Finding the thickness of a film with (100) faces that gives PbClF (P4/nmm) the wanted electron affinity

At which thickness of a film with (100) faces does the electron affinity of PbClF (P4/nmm) reach 2.928 eV, within 0.003 eV? We answer this with PBEsol calculations in VASP. Only 4.1, 6.1, 8.1 and 10.2 Å are available as settings for the runs.

The first run, at 8.1 Å, gives 2.934 eV.

Since the value is too high and one point gives no direction, we add a run at 10.2 Å, which yields 2.926 eV. That is within the tolerance, so no further runs are needed.